We sought the shear strain between [0001] and [1-100] at which the mean nearest-neighbour distance of Ag3Pd3Sn2 (R3m) reaches 2.795 Å, within 0.001 Å, using MACE-MPA-0 calculations in MACE 0.3.16. Within this study, runs can be made at 0, +2.25, +4.5 and +6.75 % and at no other setting.

We started at +2.25 %, which gives 2.808 Å.

A second run at +6.75 %, made because the first value was too high and the direction not yet known, yields 2.795 Å.

The result agrees with the target of 2.795 Å within the tolerance, so the search stopped here.